GaAs (zinc blende) and strain along [111] under uniaxial stress: a step-by-step search for a wanted maximum zone-centre phonon frequency without LO shift

Suppose we want the maximum zone-centre phonon frequency without LO shift of GaAs (zinc blende) to be 308.33 cm⁻¹, within 0.40 cm⁻¹. At which strain along [111] under uniaxial stress does this happen? We find out through calculations with bond-order, run in LAMMPS. Only -4.5, -3, -1.5 and 0 % are available as settings for the runs, and any answer must be chosen from among them.

Our first calculation, at 0 %, yields 305.45 cm⁻¹. Since the first run sat at the edge of the available settings and its value was too low, all remaining candidates lie on one side. Of these, −3 % comes next, and it gives 311.10 cm⁻¹. A linear estimate from the last two runs points to roughly −1.5 %. The nearest setting we can use is −1.5 %, which gives 308.31 cm⁻¹. This is close enough to 308.33 cm⁻¹ to count as a match, so no further runs are needed. In total we made three runs.